**Picking one of the crystals that contain cadmium to match a density**

Question: which of 9 crystals that contain cadmium has a density of 11.4 g/cm³, within 0.1 g/cm³? Density was calculated one candidate at a time with PBEsol in GPAW 26.7.0.

Candidates with their known mean atomic mass:

```
candidate,structure,mean atomic mass (u)
MnCd3As2I2,P3m1,99
ZnCdNCl,R3m,57
TaCd3,Cu3Au type,130
RbYCdN2,Pm,63
Na2CdSnTe4,I-42m,98
ZnCd3S4,P3m1,66
Cd3Te2Se,P6_3mc,112
Li6Ga5Cd,P3m1,42
CdCuSb,half-Heusler,99
```

Among crystals that contain cadmium, a higher mean atomic mass has mostly gone with a higher density in earlier results, so the search uses that.

Starting with CdCuSb, the density comes out as 8.1 g/cm³. Too low. Moving to a higher mean atomic mass, I ran TaCd3 (mean atomic mass 130 u) and got 11.5 g/cm³. This crystal meets the target within the tolerance. Total: two runs.